Target: effective electron mass of 0.22 mₑ, tolerance 0.03 mₑ, among 13 crystals of three elements. Effective electron mass is computed per candidate, using rSCAN in VASP 6.6.1. The crystal structures used here had been relaxed with PBEsol. Band gap of the candidates, from earlier calculations:

| candidate | structure | band gap (eV) |
|---|---|---|
| CsAu2Br3 | Cmcm | 1.692 |
| GdGa3O6 | Cm | 2.784 |
| BaCO3 | Pnma | 4.949 |
| K4H3Br | Pm-3m | 3.639 |
| CrAuO2 | C2/m | 1.204 |
| Ge3Sn3N8 | R-3m | 0.924 |
| LiSbS2 | P-3m1 | 1.277 |
| SrCO3 | Pnma | 4.984 |
| InBN2 | P3m1 | 1.071 |
| CsAg2Br3 | Cmcm | 2.631 |
| CsAuO | Cmcm | 1.733 |
| K4HBr3 | Pm-3m | 3.896 |
| Zr2HfO6 | P-3m1 | 3.962 |

Guide for the selection: in earlier results for crystals of three elements, band gaps and effective electron masses mostly rise together.

First candidate: Zr2HfO6. Effective electron mass: 0.93 mₑ. Result too high. Next candidate Ge3Sn3N8, band gap 0.924 eV, smaller than before. Result 0.16 mₑ. Linear estimate: band gap near 1.161 eV. CrAuO2, at 1.204 eV, is nearest among those left and gives 0.80 mₑ. Straight-line estimate for band gap: 0.950 eV. Of the remaining crystals, InBN2 (1.071 eV) comes closest. Result 0.20 mₑ. The result is close enough to 0.22 mₑ, so this crystal is the one. Search finished.